At what pressure does CO2 (P6_222) have a lattice parameter a of 4.144 Å, within 0.004 Å? This is determined by calculation, using LDA in CP2K 2026.2. For this study, calculations are possible at 0, 3, 6, 9 and 12 GPa and at no other setting.

A first calculation at 0 GPa yields 4.220 Å.

The result stands too high, and pressure usually shortens the lattice parameters. On that basis 3 GPa is chosen next and gives 4.201 Å.

A straight line through the last two runs suggests 12.0 GPa. The nearest setting that can be used is 12 GPa, giving 4.145 Å.

The result is within tolerance of the target of 4.144 Å, and the search closes here.

The runs described above are listed below in the order in which they were carried out.

| pressure (GPa) | a (Å) |
|---|---|
| 0 | 4.220 |
| 3 | 4.201 |
| 12 | 4.145 |